The aim is a strain normal to the plane of -0.745 % (tolerance 0.100 %) for CrN (WC type), to be reached by varying the biaxial strain in the (11-20) plane. Calculations use PBE in VASP 6.6.1. No setting other than -2.4, -1.2, +1.2 and +2.4 % can be sampled.

We start at -2.4 % and obtain 1.322 %.

The value obtained so far is too high. It is known that a crystal that is stretched in a plane usually gets thinner across it, so the search moves to +1.2 % and obtains -0.543 %.

The change was in the right direction but too small. Moving further, to +2.4 %, yields -1.027 %.

The target of -0.745 % lies between the results for the neighbouring settings +1.2 % and +2.4 %, but neither is within the tolerance. The closest is +1.2 %, with -0.543 %. Linear interpolation between the two places the target at about +1.7 %.